At what share of I replaced by Br does the band gap of CuI (zinc blende) reach 0.53 eV within 0.04 eV? Runs with PBEsol in Quantum ESPRESSO 7.5 settle this. Calculations are available only at 0, 25, 50, 75 and 100 %, so the answer must be chosen from these settings.

A first calculation at 25 % yields 0.91 eV.

The result lies above the target, but one run cannot tell which way the setting should move. A run at 75 % gives 0.55 eV.

This agrees with the target of 0.53 eV within the tolerance, so the search ends after two runs.